The goal is to find, among 13 crystals of space group I4mm, one with a formation energy of -2.222 eV/atom ± 0.090 eV/atom. Each candidate is calculated with PBEsol in GPAW 26.7.0. Earlier calculations give the following values of mean nearest-neighbour distance for the candidates.

| candidate | mean nearest-neighbour distance (Å) |
|---|---|
| CaZn3Ga | 2.6229 |
| VAlMo | 2.6167 |
| ZrMoO5 | 1.8533 |
| ZrTi2CN2 | 2.1046 |
| FeCoPd | 2.4804 |
| Ba2Pd4BiAs3 | 2.7330 |
| LuYCl5F | 2.4044 |
| TiCoRuSi6 | 2.3998 |
| BaSrTi2O6 | 2.0880 |
| LuNiPtSi2 | 2.4492 |
| CoNiRuSi6 | 2.3264 |
| BaFe2AsP | 2.4379 |
| RbNaNiF4 | 2.1451 |

Among crystals of space group I4mm, a larger mean nearest-neighbour distance has mostly gone with a higher formation energy in earlier results. The search uses this to pick candidates. First, Ba2Pd4BiAs3 is calculated, giving a formation energy of -0.673 eV/atom. The result is above the target. We move to a smaller mean nearest-neighbour distance and try TiCoRuSi6 (2.3998 Å), which gives -0.414 eV/atom. TiCoRuSi6 goes against the rule of thumb: its result is further from the target, so other factors besides the mean nearest-neighbour distance matter. Since the value is too high, we choose BaSrTi2O6, whose mean nearest-neighbour distance is smaller at 2.0880 Å. The result is -3.203 eV/atom. Joining the last two results by a straight line gives a mean nearest-neighbour distance of about 2.1977 Å. RbNaNiF4, with 2.1451 Å, is nearest among those left and yields -2.223 eV/atom. This crystal matches the target of -2.222 eV/atom, and the search ends after four runs.